The aim here is to find the share of Hf replaced by Zr at which Hf2Si3Ge (C2) attains a lattice parameter a of 5.052 Å, to within 0.002 Å. The answer comes from calculations with PBEsol, run in GPAW. Within this study, a crystal can be computed at 0, 25, 50, 75 and 100 % only.

Starting at 25 % gives a value of 5.062 Å.

This is too high, and a single run does not show which way to go, so a second run is made at 50 %. It gives 5.072 Å.

The change was in the wrong direction, and the next calculation is placed on the other side, at 0 %. The result is 5.051 Å.

That is close enough to the target of 5.052 Å, so the search stops after three runs.

For exactly 5.052 Å, interpolation between the runs gives a setting of about 2.3 %.